The density should be 2.97 g/cm³, within 0.10 g/cm³. Candidates: 13 crystals that contain iron, calculated in turn with PBE+D3(BJ) in GPAW. The mean atomic mass is already known for every candidate:

```
candidate          mean atomic mass (u)
NbFeS4 (P-6m2)                       46
TaFeP2Br2 (P-6m2)                    76
FeS (P4/nmm)                         44
FeSe2 (CdI2 type)                    71
FeSe2 (Pnnm)                         71
FeSe2 (P6_3/mmc)                     71
NbFeW2S8 (P3m1)                      64
TaFeP2Cl2 (P-6m2)                    62
Fe2AsI (P4mm)                        78
FeB3N4 (P-6m2)                       18
TaFeP2I2 (P-6m2)                     92
FeSe2 (Pa-3)                         71
FeTe (P4/nmm)                        92
```

Earlier results for crystals that contain iron show that those with a higher mean atomic mass mostly have a higher density. This guides the choice of the next candidate.

The first candidate is Fe2AsI. Its density comes out as 6.69 g/cm³. Above target. Next is FeB3N4, with a lower mean atomic mass of 18 u: 2.95 g/cm³. This crystal is the one that was looked for, and the search ends.